Finding the right biaxial strain in its plane for a chosen mean nearest-neighbour distance in GeSe (single layer)

For GeSe (single layer), the aim is a mean nearest-neighbour distance of 2.5041 Å, within 0.0006 Å. The question is what biaxial strain in its plane gets there, and PET-OMAD-S calculations in UPET 0.3.1 answer it. Runs are possible at -1.5, 0, +1.5 and +3 %, and at no other settings.

A first calculation is made at 0 %. It returns 2.5088 Å.

Too high, then. To learn which way the value moves, a second calculation at +1.5 % follows, and it yields 2.5042 Å.

This lands close enough to the target of 2.5041 Å, and the search stops there.